### A search over the share of Ga replaced by Al for a target band gap in GaInSe2 (single layer)

The aim is a band gap of 1.34 eV for GaInSe2 (single layer), within 0.02 eV, by changing the share of Ga replaced by Al. Each setting was calculated with PBE, using CP2K. Keep in mind that we can only run the calculations at 0, 33.3, 66.7 and 100 %, so the answer has to be one of those settings.

Starting at 100 %, the value is 1.72 eV. Starting at an extreme setting has a useful consequence here: the value was too high, so every remaining candidate lies on the same side. The next run used 66.7 % and returned 1.62 eV. Moving in the same direction was correct but did not go far enough. At 33.3 %, further along, the value is 1.49 eV. The value moved toward the target, though not far enough. Going further, to 0 %, gives 1.35 eV. That is within the tolerance, so the search stops here.